A scan over the biaxial strain in the (110) plane to reach a wanted strain normal to the plane for Ti4Co5Ni (P4/mmm)

Using the unnamed code with PBEsol, we search for the biaxial strain in the (110) plane at which Ti4Co5Ni (P4/mmm) has a strain normal to the plane of 0.841 %, to within 0.080 %. Runs can be done at -1, -0.5, +0.5 and +1 %, but not at any setting in between or beyond.

The search begins at +0.5 %, with a result of -0.406 %. The current result is too low. Given that a crystal that is stretched in a plane usually gets thinner across it, the setting -0.5 % is the sensible next step, and it yields 0.411 %. Drawing a straight line through the last two points puts the target near -1.03 %, so we run at -1 %, the closest setting available, and get 0.824 %. This lies within the tolerance, and we stop here after three runs.